At which strain along [110] under uniaxial stress does NdMn2Si2 (I4/mmm) have a volume per atom of 15.88 Å³, within 0.01 Å³? We answer this question with PBEsol calculations in VASP 6.6.1. For this question, the available settings are 0, +0.75, +1.5 and +2.25 %, and we cannot compute any values in between.

We start at 0 % and obtain 15.68 Å³. The current value is too low, and stretching a crystal usually gives it more volume. The next setting is therefore +1.5 %. It returns 15.82 Å³. The last two runs suggest, by a straight line, that the target lies at about +2.14 %. We therefore run at +2.25 %, the closest available choice, and get 15.88 Å³. This lies within the tolerance of the target, so the search ends after three runs.